### Screening crystals of space group P3m1 for a target mean nearest-neighbour distance

Which of 11 crystals of space group P3m1 has a mean nearest-neighbour distance of 2.407 Å, within 0.030 Å? The mean nearest-neighbour distance is calculated with rSCAN in VASP 6.6.1, one candidate at a time.

Each candidate's mean atomic mass is already available, as the table shows.

| candidate | mean atomic mass (u) |
|---|---|
| ZnCdSeS | 72.21 |
| HfWCN | 97.09 |
| Zn2Hg2Te2SeS | 112.27 |
| Ge3Sn2C7 | 44.95 |
| La2InAu2Ge | 143.20 |
| Si3Ge | 39.22 |
| YScInN3 | 48.45 |
| MgZnO2 | 30.42 |
| GaIn2N3 | 56.90 |
| ScGaInN3 | 45.25 |
| ZnCdTeSe | 96.09 |

In crystals of space group P3m1, as earlier results show, the mean nearest-neighbour distance is mostly larger where the mean atomic mass is higher. This points to which candidate to take.

The search starts with YScInN3, which gives 2.319 Å.

The value falls short of the target, which points to a crystal with a higher mean atomic mass. ZnCdSeS has 72.21 u, and its calculation gives 2.415 Å.

This is the crystal we were looking for, so the search ends here.